The aim is to find the thickness of a film with (110) faces that brings the band gap of HgZnTe2 (I-42d) to 0.93 eV, to within 0.02 eV. Each run is a calculation with MS-B86bl in VASP. Structural relaxation was done beforehand with HSE06, a different method from that of the calculations themselves. Calculations are available only at 6.7, 8.9, 11.1 and 13.4 Å.

The calculation at 11.1 Å, the first in the series, gives 1.04 eV. This is above the target. One run does not show which way to go, so a second run is made at 6.7 Å. It gives 1.32 eV.

The last step led away from the target, so 13.4 Å, on the opposite side, comes next. It gives 0.93 eV. The target is reached within the tolerance, and the search finishes here.

The table below lists all of these runs in the order in which they were made.

```
thickness (Å)	band gap (eV)
11.1	1.04
6.7	1.32
13.4	0.93
```